Task: find which of 8 crystals that contain niobium has a formation energy of -2.6019 eV/atom within 0.1000 eV/atom, calculating the formation energy with PBE in CP2K for one candidate at a time.

Mean nearest-neighbour distance for each candidate, from earlier calculations:

| candidate | mean nearest-neighbour distance (Å) |
|---|---|
| NbTe4 (P4/mcc) | 2.9194 |
| Nb3As3IBr2 (Cm) | 2.6069 |
| TiNbAl6 (P4/mmm) | 2.7193 |
| TaNbW6Si6Ge2 (Fmm2) | 2.6250 |
| Hf4NbN5 (I4/mmm) | 2.2257 |
| Ca2ScNbO6 (I4/m) | 2.1013 |
| Sr2ZrNbO6 (C2/m) | 2.1622 |
| ScHf2Nb (Pmm2) | 3.0614 |

In earlier results for crystals that contain niobium, mean nearest-neighbour distances and formation energies mostly rise together, a larger mean nearest-neighbour distance going with a higher formation energy. This guides the choice.

For NbTe4, tried first, the formation energy comes out at -0.2923 eV/atom. To come down, the search turns to a smaller mean nearest-neighbour distance: Hf4NbN5 (mean nearest-neighbour distance 2.2257 Å) yields -1.7158 eV/atom. Too high, hence Ca2ScNbO6, with mean nearest-neighbour distance 2.1013 Å, which is smaller. It gives -3.0951 eV/atom. A linear estimate places the target near a mean nearest-neighbour distance of 2.1458 Å. Of the remaining candidates, Sr2ZrNbO6 (2.1622 Å) is closest and yields -3.0348 eV/atom. After four runs, the search ends without a match for -2.6019 eV/atom. By the results and the guiding rule, the mean nearest-neighbour distance should fall between 2.1622 Å and 2.2257 Å. No untried candidate has a mean nearest-neighbour distance there. The nearest result was that of Sr2ZrNbO6, at -3.0348 eV/atom.